The question is which of 12 crystals of space group R3m has a net spin moment per atom of 0.477 μB, within 0.040 μB. The net spin moment per atom is calculated with PBE in the unnamed plane-wave code, one candidate at a time. The table below lists the volume per atom for each candidate, taken from earlier calculations.

| candidate | volume per atom (Å³) |
|---|---|
| Fe3GeSn | 15.0 |
| MnZn4Se5 | 24.0 |
| AlInCuO4 | 11.5 |
| ErTlTeSe | 32.1 |
| AlCo8W3 | 12.0 |
| MnCrCd2Pt2 | 20.6 |
| Mg2ZnCuO4 | 9.8 |
| Co2Ni3Cu2 | 11.2 |
| Co3Ni2Pd2 | 12.4 |
| MgMnSe2 | 26.3 |
| Ni2Pd2Pt3 | 14.4 |
| GaFeAs2O6 | 13.4 |

Among crystals of space group R3m, a larger volume per atom has generally gone together with a larger net spin moment per atom in earlier results, which helps to decide which candidate to try.

The calculation for ErTlTeSe, the first candidate, yields a net spin moment per atom of 0.690 μB. As the result is too high, the search moves to a smaller volume per atom and takes MgMnSe2 (26.3 Å³), which comes out at 1.250 μB. Contrary to the rule of thumb, MgMnSe2 took the result further from the target, which shows that the volume per atom does not decide the matter alone. The search goes on. Since the result lies above the target, the next candidate should have a smaller volume per atom. The crystal GaFeAs2O6, with 13.4 Å³, gives 0.500 μB. The value is close enough to the target of 0.477 μB, so the search ends with this crystal.